At which biaxial strain in the (001) plane does the mean nearest-neighbour distance of Sr2TiRuO6 (I4/m) come to 2.113 Å, within 0.001 Å? The question was answered with SevenNet-0 calculations carried out in SevenNet. Runs are available at 0, +0.8, +1.6 and +2.4 % and at no other settings, which means the setting in question can only be one of these.

The first run, at 0 %, gives 2.106 Å.

It is known that stretching a crystal usually moves its atoms apart. With the current value too low, this pointed the search toward +1.6 %, and the run there gave 2.113 Å.

This lies within the tolerance, so the search ends here after two runs.